Finding the thickness of a film with (110) faces that gives InN (zinc blende) the wanted minimum direct gap

For InN (zinc blende), I'm looking for the thickness of a film with (110) faces that gives a minimum direct gap of 1.11 eV ± 0.05 eV, using HSEsol in VASP 6.6.1. All structures come from an earlier relaxation with PBE. The settings we could run are 3.6, 5.4, 7.1 and 8.9 Å. Nothing in between was computed.

At 7.1 Å the result is 1.31 eV. The value is above the target, but one run says nothing about the slope. A second run at 8.9 Å gives 1.10 eV. That meets the target of 1.11 eV within the tolerance. The search is finished.